## Search over pressure for a chosen volume per atom of KAgIBr (R3m)

For KAgIBr (R3m) we search for the pressure that gives a volume per atom of 31.53 Å³ within 0.10 Å³. Each run is a PBE calculation in VASP 6.6.1. Runs are possible only at 0, 0.5, 1 and 1.5 GPa.

We start at 0 GPa and get 33.84 Å³. Our last value was too high, and since pressure lowers the volume per atom, we know where to look next. The run at 0.5 GPa gives 32.96 Å³. A linear estimate from the last two runs points to about 1.31 GPa. We run at the closest available setting, 1.5 GPa, and get 31.59 Å³. This is close enough to the target of 31.53 Å³, and the search stops after three runs.